Which of the crystals of four elements meets a set Debye temperature

Among 14 crystals of four elements, we look for a Debye temperature of 205.4 K within 20.0 K. Candidates are run one after another with r2SCAN in the unnamed plane-wave code. The table below lists the volume per atom for each candidate, as known from earlier calculations.

```
candidate	structure	volume per atom (Å³)
FeCu3Se2S2	Cmm2	19.98
Al4Co2AgRu	I4/mmm	12.84
Sc2PdPtSb2	P-4m2	21.32
ScAlIn2O6	P-6m2	11.86
ZnCd3Te2Se2	Fmm2	30.22
NbWSi3Ge	P4mm	14.37
Zn2Ge2Sb3P	C2	26.06
Ga3CuAs2Se2	P-4m2	22.30
Al2GaInSb4	P-4m2	30.65
Sc3Ga2InN6	Cm	10.94
Sc2Au2GeSn	P-4m2	21.37
HfAl2W3C2	P3m1	13.86
SrNiWAs2	I-4m2	20.16
Ga4SbAsP2	Pm	22.92
```

The choice is guided by earlier results for crystals of four elements: where the volume per atom is larger, the Debye temperature is mostly lower.

1. The first candidate is FeCu3Se2S2, with a Debye temperature of 251.5 K.
2. Above target, so we choose a larger volume per atom. Ga3CuAs2Se2 (22.30 Å³) gives 314.4 K.
3. Contrary to the rule of thumb, Ga3CuAs2Se2 moved further from the target. Volume per atom alone does not decide the outcome, and we carry on. With the result too high, we turn to Zn2Ge2Sb3P, which has a larger volume per atom (26.06 Å³). Result: 289.1 K.
4. Too high. Moving to a larger volume per atom, we try ZnCd3Te2Se2 (30.22 Å³) and get 186.7 K.

This crystal is the one sought, so the search ends after four runs.